A value of the pressure is looked for at which the minimum direct gap of Li5BrCl4 (Immm) lies within 0.030 eV of 8.074 eV. The calculations are done in GPAW 26.7.0 with PBE0@PBE. A different method, PBEsol, had been used to relax the crystal structures before these calculations were made. Calculations can be run only at the following settings: 0, 2.5, 5, 7.5 and 10 GPa.

First, the calculation is run at 10 GPa, giving 8.286 eV. A value that is too high was found at the first setting, which lies at the edge of the available range. All remaining candidates are on one side of it. 5 GPa is therefore chosen, and the result is 8.222 eV. The value has moved towards the target, but not far enough. So the setting is moved further in the same direction, to 2.5 GPa, where 8.058 eV is obtained. The required accuracy has been reached, and the search is finished with three runs.